**Target change in volume per atom within a group of point defects in crystals that contain phosphorus**

Search over 8 point defects in crystals that contain phosphorus for a change in volume per atom of 1.2 %, within 0.1 %. Method: GAM. Program: VASP. One candidate per run. Distance to the site's neighbours for each candidate, from earlier calculations:

```
candidate   crystal structure                      defect  mean distance to neighbours (Å)
ZnSnP2                  I-42d  Ni-doped, cell of 40 atoms                             2.27
ZnCdSi2P4                 I-4  Au-doped, cell of 40 atoms                             2.46
CdSnP2                  I-42d  Ge-doped, cell of 40 atoms                             2.37
InP                 rock salt  Te-doped, cell of 54 atoms                             3.02
BP                   wurtzite  Cl-doped, cell of 72 atoms                             2.26
Ga3InAs2P2                R3m  Ge-doped, cell of 32 atoms                             2.53
Al4In4AsP7                 P2   S-doped, cell of 32 atoms                             2.58
ZnP2                   Pna2_1  Sn-doped, cell of 24 atoms                             2.59
```

Among point defects in crystals that contain phosphorus, those with a larger distance to the site's neighbours mostly have a larger change in volume per atom. The search uses this.

First candidate: Ge-doped CdSnP2, with -1.2 %.

Too low, so the search moves to a larger distance to the site's neighbours. Sn-doped ZnP2 has 2.59 Å and gives 3.4 %.

Linear estimate: a distance to the site's neighbours of about 2.48 Å. Nearest remaining candidate: Au-doped ZnCdSi2P4, with 2.46 Å. Result: -0.8 %.

By a straight line through the two latest results, the target lies near a distance to the site's neighbours of 2.52 Å. Ge-doped Ga3InAs2P2 is closest among the rest, at 2.53 Å, and gives 1.2 %.

This is the one that was looked for, with the target of 1.2 % met.